There are 14 crystals that contain lithium to choose from, and the target is a maximum zone-centre phonon frequency without LO shift of 1874.62 cm⁻¹, within 40.00 cm⁻¹. Each candidate gets its own PET-OMAD-S calculation in UPET 0.3.1.

Earlier calculations already give the mean nearest-neighbour distance of each candidate, as the table shows.

| candidate | mean nearest-neighbour distance (Å) |
|---|---|
| Li2GaAu (F-43m) | 2.66 |
| Li2Cu (R3m) | 2.59 |
| CaLi2PbO4 (I-42m) | 2.04 |
| LiZrPt2 (Heusler) | 2.74 |
| LiSi2C4 (Amm2) | 1.68 |
| Li2RuSb2 (Cmcm) | 2.74 |
| BaLi2Ga2 (I4/mmm) | 2.74 |
| Li2InIr (F-43m) | 2.70 |
| Li4AlAu2Pb (R3m) | 2.66 |
| LiZnP (half-Heusler) | 2.46 |
| Li2TiMoO6 (R3) | 1.86 |
| NaLiC2 (Imm2) | 1.82 |
| Li3As (Fm-3m) | 2.63 |
| Na2Li4HgPb (P4/mmm) | 2.97 |

For crystals that contain lithium, earlier calculations suggest that the maximum zone-centre phonon frequency without LO shift is mostly lower when the mean nearest-neighbour distance is larger. The choice of candidates follows that trend.

Starting with Li2InIr, the calculation gives 385.29 cm⁻¹. To bring the value up, a crystal with a smaller mean nearest-neighbour distance is chosen: NaLiC2, at 1.82 Å. It gives 1870.83 cm⁻¹. That matches the target of 1874.62 cm⁻¹, so this crystal is the one sought.